# The volume per atom of GaP (wurtzite) as a function of strain along [11-20] under uniaxial stress

At which strain along [11-20] under uniaxial stress does the volume per atom of GaP (wurtzite) reach 20.82 Å³, within 0.02 Å³? This is answered by calculations with vdW-DF-C09 in SIESTA. Only the settings -1.2, 0, +1.2 and +2.4 % can be computed.

At 0 %, the starting point, the result is 20.68 Å³. So far the value is too low. It is known that stretching a crystal usually gives it more volume. The search therefore moves to +2.4 %, with the result 20.97 Å³. A straight line through the last two points puts the target near +1.2 %. We run at +1.2 %, the nearest available setting, and obtain 20.83 Å³. Since this value is within the tolerance, no further run is needed. In total, the search took three runs.